The mean nearest-neighbour distance of Ir2Se3 (Pbcn) depends on the biaxial strain in the (001) plane. We look for the setting that gives 2.4581 Å, within 0.0020 Å. Each run uses SevenNet-0 in SevenNet. We can run the calculation only at -1.5, 0, +1.5 and +3 %.

The search starts at 0 %, with a result of 2.4735 Å.

Our current result is too high. Because stretching a crystal usually moves its atoms apart, we choose -1.5 % next. That run gives 2.4585 Å. At -1.5 % we get 2.4585 Å. That meets the target, after two runs in total.